The task is to find, among 16 crystals of four elements, one with a formation energy of -0.5676 eV/atom within 0.1000 eV/atom. The formation energy is calculated with MACE-MPA-0 in MACE, candidate by candidate.

Known mean nearest-neighbour distance of the candidates, from earlier calculations:

```
candidate   structure  mean nearest-neighbour distance (Å)
MgIrPb2O6       Fm-3m                                 2.13
Sn4TeSe2S5         Cm                                 2.66
CsLiSO4          P6_3                                 1.80
Cd2Hg2SeS3       P3m1                                 2.60
ZrHf2NbO8         R3m                                 2.18
Si2Ge3SnP8         Pm                                 2.31
MnZnSeS            Cm                                 2.41
Al4Ni2RhIr       Pmm2                                 2.51
TiNbPb2O6      P4/mmm                                 2.16
Ga8As2PN5        Imm2                                 2.08
Sr2LaHfO6       Fm-3m                                 2.29
Sc2TaNbO8          C2                                 1.95
Ga7SbAs7P          Cm                                 2.47
MgCdGe2O6          R3                                 1.95
HfTiTa2Si8         Cm                                 2.51
Zr2HfTiS8        C222                                 2.47
```

Among crystals of four elements, a larger mean nearest-neighbour distance has mostly gone with a higher formation energy in earlier results, and the choice follows this. The first calculation, for Ga7SbAs7P, gives -0.2585 eV/atom. This is too high, so next is a crystal with a smaller mean nearest-neighbour distance: MnZnSeS, with 2.41 Å. It gives -0.6367 eV/atom. That matches the target of -0.5676 eV/atom, so this crystal is the one sought. The search ends after two runs.